Determination of the thickness of a hydrogen-capped film with (11-20) faces that sets the band gap of SiGe (P-3m1)

Calculations with PBE in GPAW 26.7.0 determine which thickness of a hydrogen-capped film with (11-20) faces brings the band gap of SiGe (P-3m1) to 0.92 eV, within 0.05 eV. Only the settings 5.9, 7.9, 9.9 and 11.9 Å are accessible to the calculations.

The search starts at 9.9 Å, which gives 1.12 eV.

Since the value is too high and its dependence on the setting is not yet known, a second run is made at 5.9 Å. It gives 1.93 eV.

That step went the wrong way. The next run, at 11.9 Å, lies on the other side and gives 0.94 eV.

This is within the tolerance of the target, and the search stops after three runs.